Among 12 films that contain silicon, which one has a minimum direct gap of 4.411 eV, within 0.200 eV? Calculations with r2SCAN in the unnamed plane-wave code check one candidate at a time. Each candidate has a known mean nearest-neighbour distance from earlier calculations. See the table.

```
candidate	crystal structure	film	mean nearest-neighbour distance (Å)
HfSiO4(010)	Cmmm	13.0 Å	1.8383
Si7C(010)	Cm	3.6 Å	2.0304
ThSiO4(110)	I4_1/amd	12.6 Å	1.7550
K2SiF6(110)	Fm-3m	5.7 Å	1.9150
Si3As3N(0001)	P6_3/m	9.6 Å	2.0410
CdSiP2(110)	I-42d	14.0 Å	2.3072
ZrSiO4(001)	I4_1/a	13.1 Å	1.7294
CaLi2SiO4(100)	I-42m	5.0 Å	1.7702
Mg4SiGe(101)	P4/mmm	3.6 Å	2.7003
SiO2(0001)	P3_221	5.4 Å	1.5651
Cu2SiSe3(010)	Cc	11.6 Å	2.2995
CeCo2Si2(100)	I4/mmm	3.9 Å	2.1757
```

Among films that contain silicon, earlier results link mean nearest-neighbour distance and minimum direct gap. A larger mean nearest-neighbour distance mostly means a smaller minimum direct gap. We pick candidates on that basis.

Mg4SiGe(101) is calculated first. Its minimum direct gap is 1.116 eV. Below the target. The next candidate, CeCo2Si2(100), has a smaller mean nearest-neighbour distance of 2.1757 Å. It gives 0.487 eV. CeCo2Si2(100) went the wrong way, against the rule of thumb. The mean nearest-neighbour distance alone does not decide the result. We continue. Since the result falls short of the target, we moved to a smaller mean nearest-neighbour distance and calculated SiO2(0001) (1.5651 Å), obtaining 4.368 eV. This is the crystal we were looking for.